Let's find, for Hf4CN3 (Pm-3m), the biaxial strain in the (001) plane at which the volume per atom is 11.74 Å³, allowing 0.02 Å³ either way. The calculations are done with PBEsol in GPAW. The runs available to us cover -1, -0.5, 0, +0.5 and +1 %, and nothing in between.

The first run, at 0 %, gives 11.66 Å³. Here is the reasoning. The value is too low, and stretching a crystal usually gives it more volume. Following that, we pick +0.5 % and get 11.75 Å³. So we are within the tolerance of the target and can stop here. Between the runs, an interpolation puts exactly 11.74 Å³ at about +0.444 %.